The objective was an elastic constant C11 of 654.2 GPa (tolerance 3.0 GPa) for HfB2 (P6/mmm), adjusted through the pressure. Runs were done in Quantum ESPRESSO 7.5 with PBEsol. Runs were possible only at 0, 2.5, 5 and 10 GPa.

A first calculation at 0 GPa returned 621.3 GPa. Since the first run was already at the limit of the range and gave too low a value, the remaining settings all lay in one direction. 5 GPa was selected next. Result: 654.3 GPa. This was within the tolerance, and the search ended after two runs. The runs, interpolated, gave about 4.98 GPa as the setting for exactly 654.2 GPa.